# Step by step: reaching a chosen mean nearest-neighbour distance in GaSe (NiAs type) by changing the thickness of a film with (10-10) faces

Using PBE in GPAW 26.7.0, we calculate the mean nearest-neighbour distance of GaSe (NiAs type) at several settings of the thickness of a film with (10-10) faces, looking for the one that gives 2.7189 Å within 0.0020 Å. Runs are available at 6.5, 9.8, 13 and 16.3 Å and at no other settings.

Starting at 9.8 Å, the calculation returns 2.6947 Å. This falls short of the target. To find out which way to move, we make a second run at 16.3 Å, which gives 2.7235 Å.

Now the target is bracketed by 9.8 Å and 16.3 Å. A run at 13 Å, between the two, gives 2.7181 Å. This is within the tolerance of the target, so the search ends here after three runs.